### Adjustment of biaxial strain in the (010) plane toward a set minimum direct gap for Na2SiO3 (Cmc2_1)

The target was a minimum direct gap of 8.31 eV for Na2SiO3 (Cmc2_1), within 0.01 eV, reached by varying the biaxial strain in the (010) plane. The calculations used GLLB-SC in GPAW. The crystal structures had been relaxed with PBEsol before these calculations. Runs were possible only at -2.4, -1.2, 0, +1.2 and +2.4 %.

The search started at 0 %, which gave 8.22 eV. Since the result was too low and the direction was not yet known, a run at -2.4 % was added. It returned 8.31 eV. That met the target of 8.31 eV within the tolerance, which closed the search.